### Screening crystals that contain tin for a given mean nearest-neighbour distance

We look for a mean nearest-neighbour distance of 2.277 Å, within 0.040 Å, among 9 crystals that contain tin. Each candidate is calculated in turn with MACE-MPA-0 in MACE.

The table below gives the known mean atomic mass of each candidate.

```
candidate            mean atomic mass (u)
Sn2Sb2Te3S2 (Cm)                    103.1
Ba3Zr2SnO9 (P-3m1)                   57.1
BaZrTiSnO6 (P4mm)                    49.1
Rb3KSn2I12 (P1)                     114.2
Fe2GeSn (P-6m2)                      75.8
Sr3Nb2SnO9 (P4/mmm)                  47.4
Li2CdGe2Sn (R3m)                     65.0
MgSnO2 (R3m)                         43.8
In4Sn3Pb (I-42m)                    127.8
```

To choose among the candidates, we use what earlier results show for crystals that contain tin: a higher mean atomic mass mostly comes with a larger mean nearest-neighbour distance.

1. We start with Sn2Sb2Te3S2. Its mean nearest-neighbour distance comes out as 2.800 Å.
2. The result is too high. We move to a crystal with a lower mean atomic mass, Ba3Zr2SnO9 (57.1 u), which gives 2.285 Å.

This crystal is the one that was looked for, so the search stops here.